**Matching a target band gap in Ag3AsSe3 (R3c) by varying the biaxial strain in the (0001) plane**

This search looks for the biaxial strain in the (0001) plane that brings the band gap of Ag3AsSe3 (R3c) to 0.85 eV, with a tolerance of 0.01 eV, using r2SCAN calculations run in VASP. The calculations are restricted to the following settings: -1.5, -0.75, 0, +0.75 and +1.5 %.

The initial setting is 0 %, and it gives 0.99 eV.

That result is too high. To see which direction lowers it, a second run is made at +0.75 %, giving 1.04 eV.

From a straight line through the latest two values, the target falls at roughly −2.10 %. Running the nearest setting, −1.5 %, gives 0.85 eV.

This is within the tolerance, and the search ends with three runs in total.